# Selecting from crystals that contain boron by minimum direct gap

The task: find which of 15 crystals that contain boron reaches a minimum direct gap of 5.00 eV, within 0.20 eV, calculating one candidate at a time with PBE in VASP. The table lists the mean nearest-neighbour distance of each candidate from earlier calculations.

```
candidate         mean nearest-neighbour distance (Å)
KBe2BH2O3 (R32)                                  1.57
Sc3InBN5 (R3m)                                   2.18
RbHg2BO3F2 (R32)                                 1.93
Al3In2B3N8 (Pm)                                  1.71
ScGa3B4O12 (R32)                                 1.51
YGa2BN4 (Pm)                                     1.82
LuScB2O6 (R-3)                                   1.55
AlB2P3 (P3m1)                                    2.03
B3SbP2 (P3m1)                                    2.00
LaB3O6 (C2)                                      1.48
GaInB2N4 (P3m1)                                  1.69
InBN2 (I-42d)                                    1.76
In3B5N8 (C2)                                     1.59
YAlBN3 (P2_1)                                    1.75
LaSc2BO6 (R32)                                   1.80
```

The choice is guided by earlier results for crystals that contain boron: where the mean nearest-neighbour distance is larger, values of minimum direct gap are mostly lower.

1. The search starts with LaSc2BO6: 3.61 eV.
2. That is too low, so a crystal with a smaller mean nearest-neighbour distance comes next: In3B5N8, with 1.59 Å. It gives 2.16 eV.
3. In3B5N8 does not follow the rule of thumb: its result is further from the target. Other factors besides the mean nearest-neighbour distance play a part, and the search continues. To bring the value up, the next pick had a smaller mean nearest-neighbour distance. It was LaB3O6, whose mean nearest-neighbour distance was 1.48 Å, and the result was 4.86 eV.

The search therefore ends here with the crystal sought.